## Mo (bcc): the share of Mo replaced by Ta needed for a target longitudinal speed of sound

The aim is the share of Mo replaced by Ta at which the longitudinal speed of sound of Mo (bcc) comes to 5.7 km/s, within 0.1 km/s. The runs use PBE in VASP. No setting other than 0, 25, 50, 75 and 100 % can be run.

The first run, at 75 %, gives 4.4 km/s. The value lies below the target. With one point the direction is unknown, so a second run follows at 100 %, giving 4.2 km/s. The change went the wrong way, so the next run is at 25 %, on the opposite side, yielding 5.7 km/s. The result lies close enough to 5.7 km/s, within the tolerance, and the search is complete.